Which of 10 crystals that contain silicon has a band gap of 1.46 eV, within 0.08 eV? We calculate the band gap for one candidate at a time, with PBEsol in GPAW. All calculations use structures relaxed with PBE. Each candidate's mean atomic mass is known beforehand:

<table>
<tr><th>candidate</th><th>structure</th><th>mean atomic mass (u)</th></tr>
<tr><td>TiSiPb2O6</td><td>P4/mmm</td><td>59</td></tr>
<tr><td>Hf2TiMoSi4</td><td>Pmmm</td><td>77</td></tr>
<tr><td>WSiC2</td><td>P3m1</td><td>59</td></tr>
<tr><td>Zn2SiGeN4</td><td>Pc</td><td>36</td></tr>
<tr><td>HfSiGeSnO8</td><td>Cm</td><td>44</td></tr>
<tr><td>SiPbC2</td><td>P-4m2</td><td>65</td></tr>
<tr><td>HfNbCo2Si2</td><td>Pmc2_1</td><td>74</td></tr>
<tr><td>Hf5SiN8</td><td>I-4</td><td>74</td></tr>
<tr><td>HfSi2GeO8</td><td>Pmmm</td><td>36</td></tr>
<tr><td>Cu7SiGe</td><td>P3m1</td><td>61</td></tr>
</table>

For crystals that contain silicon, earlier results link a higher mean atomic mass mostly to a smaller band gap. The next candidate is chosen accordingly. Run 1, HfSiGeSnO8: 2.05 eV. Too high. We move to a higher mean atomic mass and take TiSiPb2O6 (59 u), which gives 1.44 eV. That matches the target of 1.46 eV, so this crystal is the one sought. The search ends after two runs.